My aim was to find a crystal among 11 crystals of space group R3 with a volume per atom of 17.89 Å³, allowing a deviation of 0.40 Å³. Each candidate was calculated separately with PBEsol in VASP. The table below lists the mean atomic mass of each candidate, which was already known.

```
candidate,mean atomic mass (u)
ScTiRuBiO6,50
GaCuSn2O6,47
Al2GeSnO6,34
AlGaIn2S6,52
Pd4Se5S3,76
NiRu3Si4,59
Ti3Nb3SnSb,83
Al4GaBi3O12,50
LaYSc2O6,41
KLiTa2Se6,88
NaNb2AgO6,41
```

My choice was guided by a trend in earlier results for crystals of space group R3: those with a higher mean atomic mass mostly also have a larger volume per atom.

My first calculation was for Al4GaBi3O12, with a result of 10.58 Å³. Since the result was below the target, I moved to a higher mean atomic mass and tried Ti3Nb3SnSb (83 u), which gave 17.62 Å³. This crystal is the one I was looking for, so the search ended there.